Out of 13 films that contain beryllium, we want the one with a band gap of 0.5 eV, within 0.1 eV. Calculations use r2SCAN in the unnamed code and treat one candidate at a time.

Previous calculations have already given the mean nearest-neighbour distance of all candidates, summarised below.

| candidate | crystal structure | film | mean nearest-neighbour distance (Å) |
|---|---|---|---|
| BeSnSb2(110) | I-42d | 10.7 Å | 2.53 |
| BeCdSn2P4(100) | I-4 | 8.5 Å | 2.34 |
| Zn2BeTeSe2(11-20) | P3m1 | 4.0 Å | 2.30 |
| Be5Sn5Sb4P6(110) | – | 10 Å, Sb at the surface | 2.28 |
| BeSe(110) | zinc blende | 14.6 Å | 2.20 |
| Zn2BeSe2S(11-20) | P3m1 | 5.7 Å | 2.24 |
| Be4CdSe2S3(11-20) | R3m | 5.4 Å | 2.12 |
| BeAg2SnS4(100) | I-4 | 8.4 Å | 2.21 |
| BeSnP2(110) | – | 10 Å, P at the surface | 2.24 |
| Be5Sn5As4P6(110) | – | 10 Å, As at the surface | 2.25 |
| MgBe2As2(11-20) | P-3m1 | 7.5 Å | 2.32 |
| BeAg2SnSe4(100) | I-4 | 5.9 Å | 2.37 |
| BeCdHgSe3(11-20) | P3m1 | 4.1 Å | 2.37 |

In earlier work on films that contain beryllium, crystals with a larger mean nearest-neighbour distance mostly had a smaller band gap. We rely on this trend, within films that contain beryllium, to pick the next candidate.

1. Our first candidate, BeSnP2(110), gives 0.7 eV.
2. The value exceeds the target, so Be5Sn5As4P6(110), with a larger mean nearest-neighbour distance of 2.25 Å, comes next and gives 0.6 eV.

We have found the crystal we were looking for, after two runs.